Determining the biaxial strain in the (100) plane needed for a given mean nearest-neighbour distance of Al2In2SbAs2P (Pm)

Our question concerns Al2In2SbAs2P (Pm): for which biaxial strain in the (100) plane is its mean nearest-neighbour distance equal to 2.509 Å, within a tolerance of 0.002 Å? We answer it by calculation, using VASP 6.6.1 with PBE. The available settings are limited to -2, -1, 0, +1 and +2 %, and the answer must be sought among these.

Our starting point is 0 %, which gives 2.524 Å. The current value is too high. From physics we expect the following: stretching a crystal usually moves its atoms apart. Following this, we continue with −2 % and obtain 2.509 Å. Since this value is close enough to the target of 2.509 Å, the search is complete. It took two runs.